Calculations with LDA in FLEUR were used to determine at which share of Al replaced by Ti the density of states near the Fermi level of Al (fcc) came to 0.68 states/eV per atom, within 0.07 states/eV per atom. Relaxation of the crystal structures had been carried out beforehand with PBEsol. The calculations were restricted to the settings 0, 25, 50, 75 and 100 %, and no other values were accessible.

Starting at 100 %, the first result was 1.63 states/eV per atom. At the outermost setting the value was too high. This left the settings on one side only, and of these 75 % was taken next. It gave 1.12 states/eV per atom. A straight line through the last two runs reached the target at about 53 %. The nearest available setting was 50 %, which gave 0.88 states/eV per atom. Drawing a straight line through the last two results placed the target near 29 %. The closest setting available was 25 %, and it gave 0.54 states/eV per atom. Although the target of 0.68 states/eV per atom fell between the results for the neighbouring settings 25 % and 50 %, both missed it by more than the tolerance. The best of them was 25 %, which gave 0.54 states/eV per atom. A linear estimate put the target at about 35 %.

For reference, the runs were gathered in the following table in chronological order.

\begin{tabular}{lr}
\hline
share replaced (\%) & DOS within 0.4 eV of the Fermi level (states/eV per atom) \\
\hline
100 & 1.63 \\
75 & 1.12 \\
50 & 0.88 \\
25 & 0.54 \\
\hline
\end{tabular}